Determination of the pressure at which Tl (hcp) attains a target lattice parameter c

The pressure at which the lattice parameter c of Tl (hcp) reaches 5.5533 Å, within 0.0040 Å, was sought by calculations at the PBE level with SIESTA 5.4.2. For this search, computations are limited to the settings 0, 0.5, 1 and 2 GPa.

The search was started at 0 GPa. The result was 5.5766 Å. A value that is too high has been obtained up to this point. Since pressure usually shortens the lattice parameters, the setting 0.5 GPa is selected next, and the result is 5.5540 Å. The search was concluded at 0.5 GPa, where 5.5540 Å meets the target of 5.5533 Å. Altogether, two runs were needed.